The search covers 10 crystals of space group Fm-3m. Density of states near the Fermi level is calculated successively with PBEsol in VASP 6.6.1 until a value within 0.040 states/eV per atom of 0.279 states/eV per atom is found. Before the property calculations, each structure was relaxed with PBE. Mean atomic mass is already known for each candidate:

| candidate | mean atomic mass (u) |
|---|---|
| Sr2MgIrO6 | 49 |
| MnFePd6 | 94 |
| MnFeNi6 | 58 |
| MnFePt6 | 160 |
| ZrNbPb2O6 | 69 |
| Tl3RuF6 | 83 |
| BaWF6 | 54 |
| La2TiFeO6 | 48 |
| TaNb3 | 115 |
| Sr2MgReO6 | 48 |

The choice of the next candidate follows a trend seen in earlier results for crystals of space group Fm-3m: a higher mean atomic mass mostly comes with a higher density of states near the Fermi level.

For Sr2MgIrO6, the first candidate, the calculation gives 0.577 states/eV per atom.

The value is too high. La2TiFeO6, whose mean atomic mass is lower at 48 u, is calculated next and gives 0.274 states/eV per atom.

This is the crystal being searched for, and the search ends.